The aim is to find the pressure that brings the density of CaSiO3 (cubic perovskite) to 4.19 g/cm³, within a tolerance of 0.01 g/cm³. The calculations are carried out with AM05 in SIESTA. No settings other than 0, 3, 6 and 9 GPa could be computed in this series.

The series began at 9 GPa, with a result of 4.35 g/cm³. The present result is too high, and because pressure raises the density, the appropriate side of the range is clear. The next run, at 6 GPa, returned 4.29 g/cm³. A linear estimate from the last two results places the target near 1.0 GPa. The run at 0 GPa, the closest setting available, gave 4.19 g/cm³. The run at 0 GPa gives 4.19 g/cm³, which satisfies the target. This concludes the search, which required three runs.